We seek, among 11 crystals of the CsCl type, one whose shear modulus is 68.5 GPa within 1.0 GPa, calculating the shear modulus of one candidate at a time with r2SCAN in the unnamed plane-wave code. Volume per atom of the candidates, from earlier calculations:

| candidate | volume per atom (Å³) |
|---|---|
| ZnAg | 15.47 |
| ZnCu | 12.44 |
| BePd | 11.13 |
| MgSc | 23.29 |
| SrHg | 31.22 |
| MgAu | 17.49 |
| ScAg | 19.89 |
| ScRu | 16.28 |
| ZnAu | 15.61 |
| CoGe | 12.15 |
| ThAs | 24.32 |

Among crystals of the CsCl type, a larger volume per atom has mostly gone with a lower shear modulus in earlier results. The choice of candidate follows this trend. First, ScAg. Result: 33.4 GPa. Since the last result is too low, the next candidate has a smaller volume per atom: BePd, at 11.13 Å³, giving 68.8 GPa. This meets the target of 68.5 GPa, so the search ends with this crystal.